The task is to find, among 10 crystals that contain boron, one with a minimum optical phonon frequency within 10.00 cm⁻¹ of 218.59 cm⁻¹. Each candidate requires a separate PET-OMat-S calculation in UPET 0.3.1.

Earlier calculations give the following values of bulk modulus for the candidates.

```
candidate,bulk modulus (GPa)
B2TeS2 (I4_1md),74.00
MnCuB8 (C2/m),216.79
Ta2B (CdI2 type),207.35
Ga3B2P5 (R3m),98.75
YB2 (P6/mmm),149.74
AlIn2BAs4 (P3m1),60.75
B6PN5 (R3),300.70
TiTaVB3 (Imm2),220.06
Ti2BC (P2_1/m),202.74
MnMoB8 (P2/m),234.42
```

In earlier results for crystals that contain boron, the minimum optical phonon frequency mostly rises with the bulk modulus: a higher bulk modulus goes with a higher minimum optical phonon frequency. The candidates are chosen accordingly.

AlIn2BAs4 is calculated first. Its minimum optical phonon frequency is 35.00 cm⁻¹. The result falls short of the target. The next candidate has a higher bulk modulus: Ti2BC (202.74 GPa), giving 214.11 cm⁻¹. This is the crystal sought. The search is complete after two runs.